At which share of Ti replaced by Cr does the mean nearest-neighbour distance of Ti8CN3 (C222) come to 2.001 Å, within 0.008 Å? We answered this with PBEsol calculations in Quantum ESPRESSO 7.5. Only 0, 12.5, 75 and 100 % are available as settings for the runs.

We started at 75 %. This gives 1.906 Å. Too low. The next run, at 100 %, shows which way to go: it gives 1.891 Å. The step was in the wrong direction. A run at 0 %, on the other side, gives 2.043 Å. From a straight line through the last two results, the target lies at about 28 %. At 12.5 %, the closest setting, the value is 2.000 Å. The result is close enough to 2.001 Å, so no further runs were needed.